Adjusting pressure in RbMnCuN2 (P-4m2) until the volume per atom matches the target

Target for RbMnCuN2 (P-4m2): a volume per atom of 16.67 Å³, within 0.07 Å³. I change the pressure and calculate each setting with PET-OMat-S in UPET 0.3.1. The settings open to me are 0, 1.5, 3, 4.5 and 6 GPa, and nothing else.

The first run, at 4.5 GPa, gives 15.53 Å³. Result is too low. From physics, pressure lowers the volume per atom. Next I ran 3 GPa, and it gave 15.86 Å³. The last two runs, joined by a straight line, point to about -0.7 GPa. The closest I can take is 0 GPa, which gives 16.63 Å³. Close enough to 16.67 Å³. Search done.